# Finding the share of Zn replaced by Mg at which ZnSe (zinc blende) reaches a target band gap

At which share of Zn replaced by Mg does the band gap of ZnSe (zinc blende) reach 1.243 eV, within 0.060 eV? We answer this with PBEsol calculations in VASP. Only a fixed set of settings can be used. These are 0, 25, 50, 75 and 100 %.

At 50 %, the first run gives 1.745 eV. The result is too high, and one run cannot tell us which way to move. At 75 % we get 2.081 eV. The direction was wrong. We turn around and try 0 %. It gives 1.233 eV. The result lies within the tolerance of the target value. We stop.